This record covers a search among 12 crystals of two elements for a transverse speed of sound of 5.6 km/s within 0.1 km/s. The transverse speed of sound of each candidate was calculated individually, using r2SCAN in the unnamed code. Previously calculated volumes per atom of the candidates are listed below.

| candidate | structure | volume per atom (Å³) |
|---|---|---|
| NbSi2 | P6_422 | 14.559 |
| Nb3Si | Pm-3n | 16.563 |
| GePb | wurtzite | 31.842 |
| SrO | NiAs type | 16.915 |
| TiMo2 | I4/mmm | 15.696 |
| TiGa | P4/mmm | 15.443 |
| Cr3Si | Pm-3n | 11.237 |
| NbMo2 | CdI2 type | 16.309 |
| WGe2 | P6_222 | 15.067 |
| Ni8W | I4/mmm | 10.930 |
| CrN | I4/mmm | 8.950 |
| Mg3As2 | P-3m1 | 21.174 |

For crystals of two elements, earlier results indicated that the transverse speed of sound was mostly lower where the volume per atom was larger. The search made use of this.

1. The first candidate was Cr3Si, with a transverse speed of sound of 5.0 km/s.
2. Since the value fell short of the target, CrN was chosen for its smaller volume per atom of 8.950 Å³. The result was 5.6 km/s.

This crystal fulfilled the target, 5.6 km/s, and the search ended after two runs.